Using the unnamed code with PBE, the Debye temperature was computed candidate by candidate to find which of 9 crystals that contain copper comes to 297 K within 10 K. The mean nearest-neighbour distance of each candidate, known from earlier calculations, is listed in the following table.

```
candidate   structure  mean nearest-neighbour distance (Å)
In2CuAg4Pd       Pmm2                                2.844
Cu2AgSn        P4/mmm                                2.789
AlCuSe2         I-42d                                2.433
Al2Cu2Pt         C2/m                                2.572
CuScO2       P6_3/mmc                                1.912
ScInCu2O4       P-3m1                                1.922
Ga2InCuO4       P-6m2                                1.998
Cu3AgO2          R-3m                                1.919
CuPtSn2         P-3m1                                2.704
```

The choice of candidates was guided by earlier results for crystals that contain copper, in which those with a larger mean nearest-neighbour distance mostly show a lower Debye temperature. The search opens with ScInCu2O4, whose Debye temperature comes out at 390 K. As the value is above the target, AlCuSe2 is chosen next for its larger mean nearest-neighbour distance of 2.433 Å, and it gives 295 K. Because this result lies within the tolerance, this crystal is the one sought, identified after two runs.